We look for a crystal with a transverse speed of sound of 2.064 km/s within 0.040 km/s among 11 crystals of three elements. Each candidate gets its own WC calculation in SIESTA 5.4.2.

Earlier calculations supply the mean nearest-neighbour distance for all candidates. We list them in the table below.

```
candidate,structure,mean nearest-neighbour distance (Å)
Pb3Te2S,P-3m1,3.11
Zn3CdO4,P-43m,2.01
KNa2Cl3,Immm,2.84
BaLi2O2,I4_1/amd,1.99
InAu2Sn,P-6m2,2.83
CuPtSn2,P-3m1,2.67
Na4HgSb2,R-3m,2.96
Sr2AsBr,R-3m,3.11
ZnCd3S4,P-43m,2.42
Sn2SeS3,R-3m,2.62
MgZn2Se3,I-4m2,2.49
```

Earlier results for crystals of three elements show that those with a larger mean nearest-neighbour distance mostly have a lower transverse speed of sound. We use this to guide the choice.

The first candidate is InAu2Sn, and its transverse speed of sound comes out as 1.099 km/s. That is too low, so we take a crystal with a smaller mean nearest-neighbour distance: BaLi2O2, with 1.99 Å. It gives 2.799 km/s. A straight line through the last two results places the target at a mean nearest-neighbour distance of about 2.35 Å. Among the remaining candidates, ZnCd3S4 comes nearest, with 2.42 Å, and gives 2.092 km/s. With this the target 2.064 km/s is reached, and this crystal is our answer. The search uses three runs.